For Na3BS3 (C2/c) I look for the share of S replaced by Se that brings the lattice parameter b to 6.5950 Å, give or take 0.0100 Å, using PBEsol in VASP. My calculations are restricted to 0, 33.3, 66.7, 83.3 and 100 %, so the answer has to come from those runs.

The first setting I try is 66.7 %. Result: 6.8235 Å. Too high. With a single run I cannot tell the direction, so I make a second run at 100 %, which gives 6.8868 Å. Moving this way makes it worse, so the next run is at 0 % instead. Result: 6.5978 Å. This is close enough to 6.5950 Å, and the search ends.